Using SevenNet-l3i5 in SevenNet, we calculate the Young's modulus of 15 crystals that contain scandium one by one until one reaches 40.00 GPa within 9.00 GPa. Known volume per atom of the candidates, from earlier calculations:

```
candidate   structure  volume per atom (Å³)
Sc2SiGeO7          Cm                12.325
ScGaO3            R32                11.017
Lu2ScAlO6         R-3                11.506
Sc2Pb3O5F2     I4/mmm                15.599
LaScTa2O8          Cm                13.913
ScAgF4           R-3m                13.846
ScAl2Ga2N5        R3m                11.906
Sc5AlN6          P31m                13.005
BaSrScTaO6      F-43m                14.023
Y2ScAlN4       I4/mmm                12.811
Sc2CoGeN4       P-6m2                12.102
MgSc4ZnO8       F-43m                12.224
Sc4AlN5        I4/mmm                10.998
Y2Sc2AlN5         R3m                12.218
LaScIn6        P4/mmm                25.304
```

The choice is guided by earlier results for crystals that contain scandium: there, a larger volume per atom mostly means a lower Young's modulus.

The first calculation, for Sc5AlN6, gives 152.11 GPa. Too high. We move to a larger volume per atom and take Sc2Pb3O5F2 (15.599 Å³), which gives 76.84 GPa. This is too high, so next is a crystal with a larger volume per atom: LaScIn6, with 25.304 Å³. It gives 36.92 GPa. This is the crystal that was looked for, and the search ends.